Finding a crystal with a given volume per atom among crystals that contain sulfur

It was to be found which of 11 crystals that contain sulfur reaches a volume per atom of 27.95 Å³, within 0.30 Å³. For this, the candidates were calculated one at a time with PBEsol, using VASP. Below, each candidate is given with its mean atomic mass, which was known in advance.

```json
[
  {"candidate": "Cd4TeSeS2 (Cm)", "mean atomic mass (u)": 90},
  {"candidate": "Cd3SeS2 (C2/m)", "mean atomic mass (u)": 80},
  {"candidate": "Rb2Pd3S4 (Fddd)", "mean atomic mass (u)": 69},
  {"candidate": "Sn2Se3S (R-3m)", "mean atomic mass (u)": 84},
  {"candidate": "Ga4CdAs4S (R3m)", "mean atomic mass (u)": 72},
  {"candidate": "NaLuS2 (R-3m)", "mean atomic mass (u)": 66},
  {"candidate": "ZnCo2S4 (spinel)", "mean atomic mass (u)": 44},
  {"candidate": "Mg5Se2S3 (Cm)", "mean atomic mass (u)": 38},
  {"candidate": "CuAg2C3S3N3 (Cm)", "mean atomic mass (u)": 38},
  {"candidate": "LaAlS3 (I-4m2)", "mean atomic mass (u)": 52},
  {"candidate": "HgPbTeS (Pmm2)", "mean atomic mass (u)": 142}
]
```

The candidates were chosen with the help of earlier results for crystals that contain sulfur, in which a higher mean atomic mass mostly goes together with a larger volume per atom.

A value of 21.16 Å³ was obtained for NaLuS2, the first candidate. To bring the result up, HgPbTeS was taken next, as its mean atomic mass of 142 u is higher. It gave 28.95 Å³. Too high a result was obtained, and the next candidate, Cd4TeSeS2, was picked for its lower mean atomic mass of 90 u. Its result is 27.83 Å³. The target of 27.95 Å³ is met within the tolerance, so this crystal is the one that was sought.